Locating a chosen ionisation energy within films that contain cadmium

Which of 10 films that contain cadmium has an ionisation energy of 7.1 eV, within 0.1 eV? To answer this, I calculated the ionisation energy of one candidate after another with HISS in the unnamed code. The structures used here are those obtained from an earlier relaxation with HSE06.

Each candidate's band gap was already available from earlier calculations. I list them here.

\begin{tabular}{lrrr}
\hline
candidate & crystal structure & film & band gap (eV) \\
\hline
CdSiN2(010) & Pna2\_1 & 6.7 Å & 3.2 \\
Cd3Hg2SeS4(100) & I-4m2 & 4.2 Å & 2.6 \\
Mg2ZnCdSe4(100) & I-42m & 5.9 Å & 2.0 \\
Cd2SiSnP4(100) & I-4 & 14.4 Å & 1.8 \\
Cd2SeS(110) & I-42d & 4.2 Å & 3.3 \\
Mg2CdSeS2(010) & Cmc2\_1 & 10.7 Å & 3.8 \\
CdSn4Se5(100) & I4/m & 9.3 Å & 1.2 \\
Zn2Cd2SeS3(11-20) & R3m & 8.0 Å & 3.2 \\
CdHg2Se2S(100) & Cmc2\_1 & 12.8 Å & 1.9 \\
Mg2CdHgTe4(11-20) & P3m1 & 9.2 Å & 2.6 \\
\hline
\end{tabular}

I picked the next candidate using a trend seen in earlier results for films that contain cadmium, where those with a larger band gap mostly also have a higher ionisation energy.

1. Starting with CdHg2Se2S(100), I obtain 6.5 eV.
2. To raise the result, I turned to Mg2CdHgTe4(11-20), which has a larger band gap of 2.6 eV. Its result is 6.2 eV.
3. Contrary to expectation, Mg2CdHgTe4(11-20) ends up further from the target, a reminder that the band gap is not all that counts. I continued from this point. To raise the result, I turned to Mg2CdSeS2(010), which has a larger band gap of 3.8 eV. Its result is 7.1 eV.

With this result, the crystal meets the target value 7.1 eV, and no further candidates were needed.